Finding the pressure that gives Ga3InSe3S (P3m1) its target mean nearest-neighbour distance

This search fixes the pressure for which Ga3InSe3S (P3m1) reaches a mean nearest-neighbour distance of 2.4568 Å, give or take 0.0020 Å. Calculations: PBE+D3(BJ), GPAW 26.7.0. The only settings we can calculate are 0, 1, 2, 3 and 4 GPa.

At 0 GPa the calculation returns 2.4941 Å.
So far the value is too high, and pressure usually brings the atoms closer together. This points to 2 GPa as the next setting. It gives 2.4743 Å.
The linear estimate from the last two runs points to 3.8 GPa. We run at 4 GPa, the closest setting we have, and get 2.4567 Å.
The value is close enough to 2.4568 Å, so the search closes after three runs.